The aim is to find, among 14 films with (100) faces that contain tin, a crystal whose surface energy is 0.258 J/m² within 0.040 J/m². Each candidate is calculated in turn with PET-OMAD-S in UPET. The table lists the mean nearest-neighbour distance for each candidate, taken from earlier calculations.

| candidate | crystal structure | film | mean nearest-neighbour distance (Å) |
|---|---|---|---|
| Tl2SnPbTe4(100) | C2/m | 7.4 Å | 3.0237 |
| SrSnP(100) | P4/nmm | 4.3 Å | 2.5859 |
| Si2Ge2SnC(100) | I-4m2 | 7.3 Å | 2.2257 |
| AlSnBrN2(100) | I-4m2 | 3.7 Å | 1.9397 |
| CuAuSn4Bi4(100) | C2 | 13.2 Å | 2.7663 |
| Sn(100) | I4/mmm | 6.0 Å | 3.0852 |
| Mg2SiSnN4(100) | I-4 | 4.7 Å | 1.8988 |
| SnSiO4(100) | I-4 | 5.3 Å | 1.7052 |
| Cu2AgSn(100) | Pmn2_1 | 8.9 Å | 2.6417 |
| Na3Sn(100) | I4/mmm | 4.8 Å | 3.1721 |
| Si2Ge3Sn6Pb(100) | C2 | 19.9 Å | 2.6443 |
| LaCu2Sn2(100) | P4/nmm | 6.8 Å | 2.6763 |
| Si2GeSnC2(100) | I-4m2 | 7.0 Å | 2.0027 |
| TiSnAs2Te2(100) | Imm2 | 5.5 Å | 2.6794 |

Earlier results for films with (100) faces that contain tin link mean nearest-neighbour distance and surface energy: where the mean nearest-neighbour distance is larger, the surface energy is mostly lower. This rule guides the search.

First up is Cu2AgSn(100), with a result of 0.912 J/m². Too high, so the search moves to a larger mean nearest-neighbour distance. Na3Sn(100), at 3.1721 Å, gives 0.271 J/m². Its result matches the target of 0.258 J/m² within the tolerance, and the search stops after two runs.